**Locating a crystal with a set elastic constant C33 among crystals of space group P3m1**

Of 16 crystals of space group P3m1, which reaches an elastic constant C33 of 184.9 GPa, within 9.0 GPa? Calculations with PET-OMAD-S in UPET answer this, one candidate at a time. The table gives the mean nearest-neighbour distance of every candidate from earlier calculations.

<table>
<tr><th>candidate</th><th>mean nearest-neighbour distance (Å)</th></tr>
<tr><td>Ga3SbP2</td><td>2.39</td></tr>
<tr><td>NbMo2CN2</td><td>2.16</td></tr>
<tr><td>Al5GaSb2As4</td><td>2.49</td></tr>
<tr><td>In2SbAs</td><td>2.69</td></tr>
<tr><td>GaIn2SbAs2</td><td>2.59</td></tr>
<tr><td>Ga2SbAs</td><td>2.51</td></tr>
<tr><td>Al2SbAs</td><td>2.52</td></tr>
<tr><td>Mg3ZnHg2Se6</td><td>2.56</td></tr>
<tr><td>Zn2CdTeS2</td><td>2.42</td></tr>
<tr><td>Si7Ge</td><td>2.36</td></tr>
<tr><td>PdPtSnSb</td><td>2.73</td></tr>
<tr><td>Al3Ga5As5N3</td><td>2.16</td></tr>
<tr><td>Zn3Cd3TeS5</td><td>2.40</td></tr>
<tr><td>MgGeN2</td><td>1.88</td></tr>
<tr><td>ScAl4GaN6</td><td>1.91</td></tr>
<tr><td>SnPb2C</td><td>2.43</td></tr>
</table>

For crystals of space group P3m1, earlier results link a larger mean nearest-neighbour distance to a lower elastic constant C33 in most cases. The choice follows this rule.

1. The first candidate is Mg3ZnHg2Se6, with an elastic constant C33 of 76.9 GPa.
2. The result lies below the target, so Ga3SbP2 is tried next, as its mean nearest-neighbour distance is smaller (2.39 Å). It gives 137.6 GPa.
3. The value falls short of the target, so the next candidate has a smaller mean nearest-neighbour distance. Si7Ge, at 2.36 Å, gives 184.4 GPa.

This is within the tolerance, and the search stops at this crystal after three runs.